### Choosing the biaxial strain in the (100) plane at which Li2PdO2 (Immm) attains a required maximum zone-centre phonon frequency without LO shift

At which biaxial strain in the (100) plane does the maximum zone-centre phonon frequency without LO shift of Li2PdO2 (Immm) reach 537.16 cm⁻¹, to within 4.00 cm⁻¹? Calculations with PBE in VASP are used to find out. A run may be requested at 0, +1, +2 and +3 %, but not at any other setting.

Starting at +3 %, we obtain 522.10 cm⁻¹.

With the first run already at an end of the range and its value too low, there was just one direction left to go. Moving that way to +2 % gave 536.55 cm⁻¹.

Since this is close enough to 537.16 cm⁻¹, the search ends at this point.